At which pressure does RbIO4 (F-43m) have a density of 3.339 g/cm³? We accept a deviation of 0.040 g/cm³. The calculations use MACE-MPA-0 in MACE. You can run the calculation at 0, 1.5, 3 and 6 GPa, but at no other setting.

The first run is at 6 GPa. It gives 3.807 g/cm³.

So far the result is too high. We use a known fact here: pressure raises the density. This points to 1.5 GPa, which gives 3.348 g/cm³. This lies within the tolerance. The search took two runs.